Sought is a crystal among 9 crystals of space group Immm that contain carbon whose density lies within 0.3 g/cm³ of 11.3 g/cm³. Calculations use r2SCAN in VASP 6.6.1, one candidate after another. Each candidate's mean atomic mass is listed here:

```
candidate  mean atomic mass (u)
ZrTa2C3                   81.53
Zr3CN2                    52.28
Hf3CN2                    95.92
Ta3NbSiC3                 87.48
ZrNb2CN2                  52.84
Ti3CN2                    30.60
Nb3CN2                    53.12
Sc3CoC4                   30.23
Ta2GeC                   111.64
```

For crystals of space group Immm that contain carbon, earlier results suggest that a higher mean atomic mass mostly comes with a higher density. The candidates are picked with this in mind.

Candidate one, Ti3CN2, has a density of 5.2 g/cm³. To bring the value up, Ta3NbSiC3 is taken next, since its mean atomic mass is higher (87.48 u). The result is 11.5 g/cm³. Since this result meets the target within the tolerance, this crystal is the answer.